Screening crystals of three elements for a target effective hole mass

Which of 14 crystals of three elements has an effective hole mass within 0.1 mₑ of 1.4 mₑ? Candidates are calculated one by one with LAK in VASP 6.6.1. The crystal structures were relaxed with PBEsol before these calculations. The band gap of each candidate is known from earlier calculations and is listed below.

| candidate | structure | band gap (eV) |
|---|---|---|
| ZrHfO4 | Pmmm | 4.23 |
| Zn3CdO4 | Cm | 0.96 |
| Cd5HgTe6 | P3m1 | 0.85 |
| Sc5Al2N7 | C2/m | 1.01 |
| Ta3VO10 | Pm | 1.86 |
| MgAl2O4 | spinel | 6.38 |
| MgCrO4 | I4_1/amd | 2.25 |
| Ga3InP4 | R3m | 1.92 |
| HfTiO4 | Pmmm | 2.40 |
| Si3SnO8 | Immm | 4.72 |
| CdPb5S6 | C2/m | 1.39 |
| Be3CdTe4 | Cm | 2.18 |
| MgZnO2 | I-42d | 2.76 |
| MgZn2S3 | Pmn2_1 | 3.54 |

The choice is guided by earlier results for crystals of three elements: a larger effective hole mass is mostly found where the band gap is larger.

The search starts with MgZnO2, which gives 1.2 mₑ. To bring the value up, MgZn2S3 is calculated next, with a larger band gap of 3.54 eV. It yields 0.6 mₑ. Contrary to the expected trend, MgZn2S3 moved the value away from the target. The band gap is therefore not the only factor, and the search goes on. To bring the value up, Si3SnO8 is calculated next, with a larger band gap of 4.72 eV. It yields 1.4 mₑ. With this result the target of 1.4 mₑ is met, and the search stops after three runs.